This section searches 16 crystals that contain cadmium for one whose volume per atom equals 12.91 Å³, allowing a deviation of 0.60 Å³. Each candidate is calculated separately in VASP with PBEsol. Values of the mean atomic mass, available beforehand for every candidate, are collected in the table below.

| candidate | structure | mean atomic mass (u) |
|---|---|---|
| Cs2Cd2Br3F3 | R-3m | 79 |
| Mg3CdHgSe4S | Pm | 73 |
| Cd2SnPbP4 | I-4 | 84 |
| CdAuSn2 | P-3m1 | 137 |
| InCdCuO3 | P3m1 | 56 |
| Zn2CdTe3 | C222 | 104 |
| Cd6TeSe2S3 | Cm | 88 |
| Cd3Ag2Sn | C2/m | 112 |
| Mg4ZnCdO6 | P2/m | 31 |
| ZnCdSi2O6 | C2/c | 33 |
| ZrCdSb2 | R3m | 112 |
| La2MnCdO6 | R-3 | 54 |
| GaCdSbSe | R3m | 96 |
| Zn4CdTeS4 | Cm | 63 |
| MgCdPt4 | P-6 | 153 |
| GaCd2AgO4 | Ama2 | 58 |

In selecting candidates, use is made of the observation, based on earlier results for crystals that contain cadmium, that a higher mean atomic mass is mostly associated with a larger volume per atom.

Starting with Mg3CdHgSe4S, the calculated volume per atom is 26.36 Å³. Since the result exceeds the target, the next candidate is chosen with a lower mean atomic mass. This is Mg4ZnCdO6, with a mean atomic mass of 31 u, and its calculation yields 10.06 Å³. Drawing a straight line through the two most recent results, the target corresponds to a mean atomic mass of roughly 38 u. Among the candidates left, ZnCdSi2O6, with 33 u, lies closest, and its calculation gives 11.32 Å³. To raise the result, a candidate with a higher mean atomic mass is selected, namely La2MnCdO6 (54 u). It yields 12.74 Å³. With this result, the crystal sought has been found, the target of 12.91 Å³ having been met after four runs.